**Search for a chosen elastic constant C11 among crystals of space group P-62m**

Which of 11 crystals of space group P-62m has an elastic constant C11 of 73.8 GPa, within 8.0 GPa? The elastic constant C11 is calculated for one candidate at a time, with SevenNet-l3i5 in SevenNet.

The mean nearest-neighbour distance of every candidate is known from earlier calculations. It is listed in the following table.

```
candidate    mean nearest-neighbour distance (Å)
Ti4P2C                                     2.238
Mg6Si2B                                    2.614
Mg4AsI5                                    2.730
K5AgSe3                                    3.020
Mg4AsCl5                                   2.533
YGaSi                                      2.652
Zr3CuPd3Si2                                2.595
Ru2P                                       2.278
PdIrGe                                     2.531
Mg4AsBr5                                   2.623
ZrCoP                                      2.466
```

The search was guided by earlier results for crystals of space group P-62m. In these, the elastic constant C11 is mostly lower where the mean nearest-neighbour distance is larger.

The search starts with ZrCoP. The result is 207.0 GPa.

The result is too high. The next crystal, Mg4AsI5, has a larger mean nearest-neighbour distance of 2.730 Å. It yields 28.7 GPa.

A linear estimate from the last two results gives a mean nearest-neighbour distance of about 2.663 Å. The closest remaining crystal is YGaSi, at 2.652 Å. Its result is 73.7 GPa.

This crystal is therefore the one sought.